For LiNbO3 (R3c) I look for the biaxial strain in the (0001) plane that brings the density to 4.468 g/cm³ within 0.020 g/cm³. The runs are PET-MAD-S 1.6 calculations done in UPET 0.3.1. I can only run calculations at the following settings: -3, -1.5, 0, +1.5 and +3 %.

I start at −3 % and obtain 4.864 g/cm³. So far the result is too high. It is known that stretching a crystal usually lowers its density. This points me to 0 %, and that run gives 4.664 g/cm³. A linear estimate from the last two runs puts the target near +2.9 %. I run at +3 %, the closest available setting, and get 4.460 g/cm³. This is within the tolerance, so I stop here.